Calculations with PBEsol in VASP were used to find the biaxial strain in the (001) plane at which the maximum zone-centre phonon frequency without LO shift of GaB2N3 (Imm2) is 977.30 cm⁻¹, within 5.00 cm⁻¹. The setting can only take the values -1.6, -0.8, 0, +0.8 and +1.6 %.

I began at 0 % and got 950.51 cm⁻¹.
Below the target, and one run cannot tell which way to move. At -0.8 %: 965.20 cm⁻¹.
A straight-line estimate through the last two runs gives about -1.46 %. Running the nearest setting, -1.6 %, yields 990.06 cm⁻¹.
No setting hits the target. -1.6 % and -0.8 % are neighbours and bracket 977.30 cm⁻¹, but neither result is within the tolerance. The closest is -0.8 %, at 965.20 cm⁻¹. Linear interpolation between the two puts the target at about -1.19 %.

Each run mentioned above is listed below, in the order it was performed.

| strain (%) | max. phonon at Γ, no LO shift (cm⁻¹) |
|---|---|
| 0 | 950.51 |
| -0.8 | 965.20 |
| -1.6 | 990.06 |